The task is to find the biaxial strain in the (0001) plane at which Ge5C (P-62m) has a density of 5.23 g/cm³. A result within 0.02 g/cm³ counts. We use GFN1-xTB in tblite. Our choice is limited to -1, 0, +1 and +2 %. Any other setting is outside what we can compute.

First try: +2 %. This gives 5.11 g/cm³. We are too low at the moment. Recall that stretching a crystal usually lowers its density. This points us to +1 %, which gives 5.18 g/cm³.

A linear estimate from the last two runs puts the target near +0.3 %. We take the closest setting we have, 0 %. The result is 5.26 g/cm³. No setting reaches the target. The target of 5.23 g/cm³ lies between the results for 0 % and +1 %, which are neighbours, but neither is within the tolerance. The closest is 0 %, with 5.26 g/cm³. A straight line between the two results reaches the target at about +0.4 %.